Which of 12 crystals of space group I4_1/amd has a density of states near the Fermi level of 0.90 states/eV per atom, within 0.02 states/eV per atom? Density of states near the Fermi level is calculated for one candidate at a time with r2SCAN in the unnamed code. Earlier calculations give the following volume per atom for each candidate.

```json
[
  {"candidate": "TiAg", "volume per atom (Å³)": 17.24},
  {"candidate": "Si", "volume per atom (Å³)": 15.24},
  {"candidate": "ThPb", "volume per atom (Å³)": 30.78},
  {"candidate": "Al", "volume per atom (Å³)": 18.77},
  {"candidate": "VO2", "volume per atom (Å³)": 10.77},
  {"candidate": "LiTiO2", "volume per atom (Å³)": 8.59},
  {"candidate": "TiTaN2", "volume per atom (Å³)": 10.08},
  {"candidate": "PtRh", "volume per atom (Å³)": 14.51},
  {"candidate": "NbB2", "volume per atom (Å³)": 9.21},
  {"candidate": "CuPt", "volume per atom (Å³)": 13.60},
  {"candidate": "AlAg", "volume per atom (Å³)": 16.49},
  {"candidate": "Sc2N", "volume per atom (Å³)": 15.97}
]
```

Trend used for selection, valid for crystals of space group I4_1/amd: a larger volume per atom usually goes with a higher density of states near the Fermi level, according to earlier results. For LiTiO2, the first candidate, the calculation gives 0.29 states/eV per atom. Since the value is below the target, TiAg is chosen for its larger volume per atom (17.24 Å³). Result: 0.59 states/eV per atom. Too low. Next candidate with a larger volume per atom: Al (18.77 Å³), result 0.46 states/eV per atom. Al does not follow the rule of thumb: its result lies further from the target. Volume per atom alone does not determine the outcome. Since the value is below the target, ThPb is chosen for its larger volume per atom (30.78 Å³). Result: 0.89 states/eV per atom. This crystal fits the search, which ends after four runs.